Using PBE in VASP, we searched for the strain along [0001] under uniaxial stress at which the mean nearest-neighbour distance of K3NaCr2O8 (P-3m1) equalled 1.9407 Å within 0.0008 Å. Calculations were limited to the settings -3, -2, -1 and 0 %.

At −3 %, the first calculation gave 1.9242 Å.

The result so far was too low. Since stretching a crystal usually moves its atoms apart, the next run used −2 %, which gave 1.9299 Å.

The linear estimate from the last two runs was about −0.1 %. The closest setting available was 0 %, and it gave 1.9408 Å.

This was within the tolerance of the target, and the search ended after three runs.